**Which of the crystals of three elements has the wanted volume per atom?**

The goal is a volume per atom of 11.34 Å³, within 0.40 Å³. The candidates are 11 crystals of three elements. We calculate them one after the other with MACE-MPA-0, using MACE 0.3.16.

Each candidate has a known mean atomic mass. You find it in the following table.

```json
[
  {"candidate": "Ti2CN (Pmmn)", "mean atomic mass (u)": 30.4},
  {"candidate": "CrFeNi2 (Pmmm)", "mean atomic mass (u)": 56.3},
  {"candidate": "Cr2FeO4 (spinel)", "mean atomic mass (u)": 32.0},
  {"candidate": "CrBiO3 (R3c)", "mean atomic mass (u)": 61.8},
  {"candidate": "AlB4N5 (R3m)", "mean atomic mass (u)": 14.0},
  {"candidate": "Al5NiW2 (P4/mmm)", "mean atomic mass (u)": 70.2},
  {"candidate": "Ru4SiGe (Pmn2_1)", "mean atomic mass (u)": 84.2},
  {"candidate": "Al5As4P (I-4m2)", "mean atomic mass (u)": 46.6},
  {"candidate": "Cd3SiO (Imma)", "mean atomic mass (u)": 76.3},
  {"candidate": "ZrHfC2 (P4/nmm)", "mean atomic mass (u)": 73.4},
  {"candidate": "ZrGeO4 (P4/nbm)", "mean atomic mass (u)": 38.0}
]
```

This rule holds for crystals of three elements in earlier results: if the mean atomic mass is higher, the volume per atom is mostly larger too. It guides the search.

The search begins with ZrHfC2, which gives 12.90 Å³. The value is above the target. So the next crystal should have a lower mean atomic mass. CrBiO3 has 61.8 u, and it gives 12.61 Å³. This is too high. So we pick a crystal with a lower mean atomic mass: CrFeNi2, with 56.3 u. It gives 11.36 Å³. This is the crystal we were looking for.